## Pressure and the lattice parameter a of Al2O3 (R-3c)

The target was a lattice parameter a of 4.788 Å, within 0.002 Å, for Al2O3 (R-3c), to be reached by choosing the pressure. The calculations were done with PET-OMat-S in UPET 0.3.1. Runs were possible only at 0, 1.5, 3 and 6 GPa.

The first run, at 0 GPa, gave 4.808 Å. The last value was too high. The next setting, 3 GPa, was taken from the side indicated by the fact that pressure usually shortens the lattice parameters, and the run gave 4.789 Å. That value was close enough to 4.788 Å, and the search stopped there, having taken two runs.